We look for a crystal among 11 crystals of space group P-4m2 whose density is 4.4 g/cm³, to within 0.2 g/cm³. Each candidate is calculated in turn, using PBE in Quantum ESPRESSO.

The following table gives the mean atomic mass of all candidates. These values were available before the search.

| candidate | mean atomic mass (u) |
|---|---|
| Al2AsP | 40.0 |
| Ba2Zr2N3F3 | 55.6 |
| Ti2Pt2SiGe | 97.8 |
| NaHfCuN2 | 58.6 |
| KCuMoN2 | 45.3 |
| Na4Tl3Ag | 101.6 |
| CsHfCuN2 | 80.6 |
| AgInTe2 | 119.5 |
| In2SbP | 95.6 |
| YVSe2O2 | 55.0 |
| TiFeNi3Pt3 | 108.1 |

Earlier results indicate a rule for crystals of space group P-4m2. Those with a higher mean atomic mass mostly show a higher density. The search relies on this rule.

1. We start with Na4Tl3Ag. The calculation gives 6.4 g/cm³.
2. The result exceeds the target. So we choose CsHfCuN2, whose mean atomic mass is lower at 80.6 u. Its result is 6.7 g/cm³.
3. Against the trend, CsHfCuN2 gives a result further from the target. The search goes on, with mean atomic mass as a guide but not a rule. The next candidate, NaHfCuN2, has a lower mean atomic mass of 58.6 u and gives 6.2 g/cm³.
4. This is too high. A crystal with a lower mean atomic mass is next: Al2AsP, with 40.0 u. It gives 3.0 g/cm³.
5. From a linear estimate through the last two points, the target lies at a mean atomic mass of about 48.1 u. KCuMoN2, at 45.3 u, comes closest and returns 4.5 g/cm³.

The tolerance is met by this crystal. The search took five runs in total.